We calculate the elastic constant C44 of 13 crystals of space group R-3m that contain germanium one after another, with MACE-MPA-0 in MACE, until one lands within 4.0 GPa of 35.7 GPa. The formation energy of each candidate is known from earlier calculations and appears below.

```
candidate   formation energy (eV/atom)
Ge3Sn3P8                          0.20
GePb4                             0.29
Ge7Se5S2                         -0.21
Hf3Ge3N8                         -0.76
TiTaGe2                          -0.25
Ge4SnSe5                         -0.26
NiRuGe4                          -0.13
CaGe2                            -0.47
Ge3Sn3N8                          0.13
CoNiGe4                          -0.17
Ge5SnN8                           0.07
Ge3Sn3As8                         0.14
Mn2CdFe4Ge                        0.17
```

Among crystals of space group R-3m that contain germanium, earlier results show that a higher formation energy mostly goes with a lower elastic constant C44. This guides the choice.

The first candidate is Ge3Sn3P8, with an elastic constant C44 of 14.6 GPa. The value is too low. Next comes Ge5SnN8, with a lower formation energy of 0.07 eV/atom, and it gives 117.5 GPa. A linear estimate points to a formation energy of roughly 0.17 eV/atom. The closest remaining candidate is Mn2CdFe4Ge, with 0.17 eV/atom. It yields 37.8 GPa. The result matches the target of 35.7 GPa within the tolerance. This is the crystal the search looks for.